We searched for the biaxial strain in the (001) plane that gave Cu3AuSn4 (C2) a mean nearest-neighbour distance of 2.5878 Å, within 0.0010 Å. The calculations used PET-MAD-S 1.6 in UPET 0.3.1. We could run the calculations at -1, -0.5, 0, +0.5 and +1 % and at no other settings.

First we tried 0 %. That gave 2.6009 Å. We had a value that was too high. The physics was clear: stretching a crystal usually moves its atoms apart. So -0.5 % came next. Its result was 2.5945 Å. Fitting a straight line to the last two points gave about -1.02 %. At -1 %, the nearest available setting, the value was 2.5877 Å. This lay within the tolerance of the target, so we stopped.